### Selection by volume per atom within a set of crystals of three elements

To determine which of 9 crystals of three elements has a volume per atom of 28.9 Å³ (tolerance 0.6 Å³), successive rVV10 calculations were performed in the unnamed plane-wave code, one candidate at a time.

Below, the candidates are listed together with their previously known mean atomic mass.

| candidate | structure | mean atomic mass (u) |
|---|---|---|
| H8C9S | P2_1/c | 8 |
| ZrVS4 | P-3m1 | 45 |
| H2C3S2 | P2_1/c | 15 |
| Zr4Te5S3 | Cm | 92 |
| Sn4TeS7 | P3m1 | 69 |
| ZrSn3Se8 | P2/m | 90 |
| Zr3SiS8 | P-3m1 | 47 |
| ZrSnTe4 | P2/m | 120 |
| FeC5O5 | C2/c | 18 |

Earlier data for crystals of three elements suggest that the mean atomic mass and the volume per atom vary together: where the mean atomic mass is higher, the volume per atom is mostly larger as well. The choice of candidates followed this pattern. For the first candidate, Zr3SiS8, the calculation gave 22.0 Å³. To raise the value, a candidate with a higher mean atomic mass was selected. Zr4Te5S3, with 92 u, gave 28.8 Å³. This crystal thus satisfies the target of 28.9 Å³ and concludes the search.